### Tuning the density of Sc2GeTe2Se2 (Imm2) by biaxial strain in the (001) plane

The biaxial strain in the (001) plane giving a density of 5.73 g/cm³ ± 0.01 g/cm³ for Sc2GeTe2Se2 (Imm2) is sought. Runs are made with LDA in Quantum ESPRESSO. No settings other than -3, -2, -1 and 0 % can be run.

The search begins at 0 %, which gives 5.54 g/cm³. The value so far is too low. Since stretching a crystal usually lowers its density, the next setting was taken on the side this indicates: -1 %, which gave 5.63 g/cm³. By a straight line through the two latest results, the target lies at about -2.1 %. The run at -2 %, nearest to it, gives 5.74 g/cm³. This meets the target of 5.73 g/cm³ within the tolerance. No further runs were made.